Screening crystals of space group Fd-3m by effective electron mass

We are looking for a crystal among 10 crystals of space group Fd-3m whose effective electron mass is 0.228 mₑ, give or take 0.030 mₑ. Each candidate is calculated separately with r2SCAN in GPAW. Here are the band gaps of the candidates, all from earlier calculations.

| candidate | band gap (eV) |
|---|---|
| SiO2 | 6.045 |
| Sn2Bi2O7 | 3.106 |
| Sn3N4 | 0.942 |
| Si3N4 | 4.070 |
| GeO2 | 3.423 |
| Hf3N4 | 1.294 |
| Ge3N4 | 2.639 |
| Sc2Si2O7 | 4.314 |
| La2Ti2O7 | 3.279 |
| TiO2 | 3.796 |

For crystals of space group Fd-3m, earlier results suggest that the band gap and the effective electron mass rise together: a larger band gap mostly means a larger effective electron mass. The choice of candidate follows this rule. First we calculate Sc2Si2O7 and get 1.845 mₑ. We are above the target. The next crystal, Sn3N4, has a smaller band gap (0.942 eV) and gives 0.116 mₑ. The last two results give a linear estimate of about 1.160 eV for the band gap. Of the crystals still left, Hf3N4 is closest at 1.294 eV. Its result is 0.291 mₑ. The search stops here with no hit. Judging from the results and the selection rule, the band gap of the wanted crystal should lie between 0.942 eV and 1.294 eV, and no candidate left on the list has a band gap in that window. For reference, the nearest value came from Hf3N4: 0.291 mₑ.